Which of 12 crystals that contain tellurium has a Debye temperature of 292.99 K, within 3.00 K? Candidates are calculated one by one, using PBE in VASP 6.6.1. Each candidate's mean atomic mass is known in advance, as shown here.

| candidate | structure | mean atomic mass (u) |
|---|---|---|
| MgHgTeSe | R3m | 107.9 |
| Mg5HgTe4Se2 | P3m1 | 82.5 |
| CaTe2 | Pa-3 | 98.4 |
| CsRbTeBr6 | F-43m | 91.7 |
| BeCd2Te2Se | P3m1 | 94.7 |
| Cd4Te3Se | P-43m | 113.9 |
| InTlTe2 | I4/mcm | 143.6 |
| Zn2Cd2Te3Se | R3m | 102.2 |
| Hg3TeS2 | I-4m2 | 132.2 |
| Cd2HgTe2S | P3m1 | 118.8 |
| MgCdHg2Te3S | Pm | 119.1 |
| ZnBeTeSe | P3m1 | 70.2 |

The selection draws on earlier results for crystals that contain tellurium, in which a higher mean atomic mass has mostly been accompanied by a lower Debye temperature. We began with BeCd2Te2Se, which gives 192.82 K. Next comes ZnBeTeSe, chosen for its lower mean atomic mass of 70.2 u because the last result was too low, and it yields 294.51 K. The result lies within tolerance of the target of 292.99 K, so the search closes with this crystal.